For Ti3CN2 (Immm), we look for the biaxial strain in the (001) plane that gives a volume per atom of 9.252 Å³, to within 0.010 Å³. Each run is a GFN1-xTB calculation in tblite. Only the settings -2.4, -1.6, -0.8 and 0 % are open to calculation, and no values in between can be tried.

Starting at -0.8 %, we find 9.333 Å³. So far the value is too high. Physics gives a clear hint here: stretching a crystal usually gives it more volume. Following that hint, we move to -1.6 % and obtain 9.250 Å³. This meets the tolerance, and no further runs are needed.